The task is to determine at which pressure the density of VGaO4 (Cmmm) comes to 4.98 g/cm³ within 0.02 g/cm³. Each run is a PBE calculation in VASP 6.6.1. We are restricted to the settings 0, 5, 10 and 15 GPa, and no other runs can be performed.

Our first run is made at 5 GPa, and it gives 5.12 g/cm³. At this stage the value is too high. It is known that pressure raises the density, and so the setting 0 GPa should bring the value closer to the target. The run gives 4.98 g/cm³. The result lies within the tolerance, and the search for 4.98 g/cm³ is complete after two runs.